# PbF2 (fluorite): search over share of Pb replaced by Sn for a target band gap

Question for this entry: at which share of Pb replaced by Sn does the band gap of PbF2 (fluorite) come to 3.85 eV (within 0.20 eV)? I answer it with PBEsol runs in Quantum ESPRESSO 7.5. Runs are possible at 0, 25, 50, 75 and 100 % and at no other setting.

Starting at 100 %, I get 3.15 eV. My starting point was already at the end of the range, and the result there was too low. That leaves only one direction to go, so the next run was 75 %, which gave 3.16 eV. Closer, but not there yet. Going further in the same direction, 25 % gives 3.46 eV. Right direction, not far enough. Next is 0 %, further on, which gives 4.31 eV. I have to stop without a match. The target of 3.85 eV falls between the results for 0 % and 25 %, and no setting lies between those two. Neither result is close enough. 25 % comes nearest, at 3.46 eV. Interpolating linearly, the target would be reached at about 14 %.